## Screening of crystals of 5 elements for a chosen value of the effective hole mass

Using VASP 6.6.1 at the PBEsol level, I search 14 crystals of 5 elements for an effective hole mass of 0.315 mₑ, with a tolerance of 0.070 mₑ, calculating one candidate at a time. I start from the band gap values of the candidates, known from earlier calculations and collected in the following table.

```
candidate              band gap (eV)
BaHfTiSnO6 (F-43m)              2.25
Sc4Al3GaIn2N10 (Cm)             0.86
Cs2InAgCl2F4 (I4/mmm)           2.04
Al3InCu2Au2Te8 (C2)             0.45
SrTiSnPbO6 (P4/mmm)             1.77
NaLiTaNbO6 (C2)                 3.91
Al2GaInBN5 (R3m)                1.06
ZnGa2CdCu2S6 (P1)               0.47
ZrHfTiSiO8 (I-4)                3.15
Mg2Zn2SiGeO8 (Imm2)             2.43
CaScBiTe2Se2 (P2/m)             0.55
La2Y2ScAl3O12 (P-4)             3.48
AlGaIn2AsP3 (Amm2)              0.71
Al5GaSbAs3P2 (Cm)               0.85
```

Since earlier results for crystals of 5 elements mostly pair a larger band gap with a larger effective hole mass, I use the band gap to pick which candidate to try.

I start with BaHfTiSnO6, whose effective hole mass comes out as 0.819 mₑ. Too high. A crystal with a smaller band gap comes next, namely Al2GaInBN5 at 1.06 eV, which gives 0.643 mₑ. Since the value is too high, the next candidate should have a smaller band gap. I take Al3InCu2Au2Te8 (0.45 eV), which yields 0.134 mₑ. A straight line through the last two results puts the target at a band gap of about 0.67 eV. Of the remaining candidates, AlGaIn2AsP3 (0.71 eV) comes closest and gives 0.168 mₑ. Too low. A crystal with a larger band gap comes next, namely Sc4Al3GaIn2N10 at 0.86 eV, which gives 0.633 mₑ. The result exceeds the target. I therefore choose Al5GaSbAs3P2, whose band gap is smaller at 0.85 eV, and obtain 0.275 mₑ. This crystal matches the target of 0.315 mₑ within the tolerance, so it is the one I was looking for. The search took six runs.